The goal is a surface energy of 0.36 J/m², with a tolerance of 0.04 J/m². We go through 8 films with (001) faces that contain indium one at a time and calculate the surface energy with PBEsol in GPAW 26.7.0.

For each candidate, earlier calculations supply the mean nearest-neighbour distance, shown in the table that follows.

```
candidate	crystal structure	film	mean nearest-neighbour distance (Å)
NbInO4(001)	P2/c	7.7 Å	1.9196
InI(001)	Cmcm	7.0 Å	3.2059
GaIn2(001)	I4/mmm	6.3 Å	3.0538
InBi(001)	P4/nmm	9.8 Å	3.0483
GaInBi2(001)	P-4m2	19.1 Å	2.9991
Ca3In2As4(001)	Pnnm	4.3 Å	2.6898
InN(001)	rock salt	13.9 Å	2.3079
Sc4InN5(001)	I4/m	4.5 Å	2.1489
```

The choice follows a trend in earlier results for films with (001) faces that contain indium: where the mean nearest-neighbour distance is larger, the surface energy is mostly lower. First, we calculate Ca3In2As4(001) and obtain 0.77 J/m². Too high, so we turn to InI(001), whose mean nearest-neighbour distance of 3.2059 Å is larger. It gives 0.20 J/m². We next calculate GaIn2(001), whose mean nearest-neighbour distance of 3.0538 Å lies nearest to the estimate of about 3.0610 Å from a straight line through the last two results. It gives 0.49 J/m². The search closes without a result after three runs. To reach 0.36 J/m², the crystal needs mean nearest-neighbour distance between 3.0538 Å and 3.2059 Å, according to the results so far and the search rule. The untried candidates all fall outside that range. Of the computed crystals, GaIn2(001) gives the closest value, 0.49 J/m².